# Progress on matching a set maximum zone-centre phonon frequency without LO shift among crystals of space group Cmmm that contain oxygen

The question for this part of the work was which of 12 crystals of space group Cmmm that contain oxygen reaches a maximum zone-centre phonon frequency without LO shift of 834.74 cm⁻¹, within 7.00 cm⁻¹. We answered it with MACE-MPA-0+D3(BJ) calculations in MACE, one candidate after another.

The table below lists the volume per atom of the candidates, taken from calculations carried out earlier.

| candidate | volume per atom (Å³) |
|---|---|
| HfTi2Pb3O9 | 13.0 |
| Ba3Ti2SnO9 | 13.3 |
| Ba2SrZr3O9 | 15.0 |
| SnSiO4 | 10.1 |
| TaAl3O7 | 10.5 |
| SiGe2PbO8 | 10.2 |
| SiGe2SnO8 | 9.8 |
| Ti2SnPb3O9 | 12.8 |
| Hf3GeO8 | 11.8 |
| Zr3GeO8 | 12.2 |
| HfTeO4 | 13.5 |
| Ba2Br2O | 30.7 |

For crystals of space group Cmmm that contain oxygen, previous results indicate that the maximum zone-centre phonon frequency without LO shift tends to be lower where the volume per atom is larger, and the choice of the next candidate followed this trend.

We began with Ba3Ti2SnO9 and obtained a maximum zone-centre phonon frequency without LO shift of 716.64 cm⁻¹. As that fell short of the target, SiGe2SnO8 followed, a crystal with a smaller volume per atom (9.8 Å³), and it gave 839.13 cm⁻¹. The search therefore stopped with this crystal as the one being looked for.